At which biaxial strain in its plane does the mean nearest-neighbour distance of Hf2TeSe3 (single layer) reach 2.687 Å within 0.001 Å? Determined by calculations with PBEsol in VASP. Of all settings, only 0, +0.8, +1.6 and +2.4 % can be used for runs.

First run at +1.6 % gives 2.693 Å.

As stretching a crystal usually moves its atoms apart, a value that is too high points to 0 %. That run gives 2.682 Å.

By a straight line through the last two runs, the target lies at about +0.73 %. Run at +0.8 %, the nearest available: 2.687 Å.

The search is complete after three runs, as this result lies within tolerance.

Below are all runs, in the order they were made.

\begin{tabular}{lr}
\hline
strain (\%) & mean nearest-neighbour distance (Å) \\
\hline
1.6 & 2.693 \\
0 & 2.682 \\
0.8 & 2.687 \\
\hline
\end{tabular}